We ask at which pressure the density of PH20C20S12O4F6 (P-1) reaches 2.100 g/cm³, within 0.020 g/cm³. We answer this with r2SCAN+D3(BJ) calculations in the unnamed code. Calculations are available only at 0, 1.5, 3 and 6 GPa.

The first run, at 0 GPa, gives 1.925 g/cm³. The current result is too low. It is known that pressure raises the density. This points to 3 GPa, which yields 2.209 g/cm³. Fitting a straight line to the last two points gives roughly 1.8 GPa. The nearest setting we can use is 1.5 GPa. It returns 2.092 g/cm³. The search is complete after three runs, as this result lies within the tolerance.